The question here is which pressure gives ZrO2 (P4_2/nmc) a lattice parameter a of 3.579 Å, within 0.002 Å. It is answered by a series of PBEsol calculations in Quantum ESPRESSO 7.5. Calculations are available only at the settings 0, 2, 4 and 6 GPa.

At 0 GPa, the first calculation yields 3.585 Å. It is established that pressure usually shortens the lattice parameters. Since the value so far is too high, the search moved to 4 GPa, where the calculation gave 3.566 Å. A straight line fitted to the previous two runs crosses the target at about 1.3 GPa. The next calculation uses the closest available setting, 2 GPa, and yields 3.575 Å. The search ends without a suitable setting. The target of 3.579 Å falls between the results for the neighbouring settings 0 GPa and 2 GPa, yet both lie outside the tolerance. The nearest result is that of 2 GPa, at 3.575 Å, and linear interpolation places the target at about 1.2 GPa.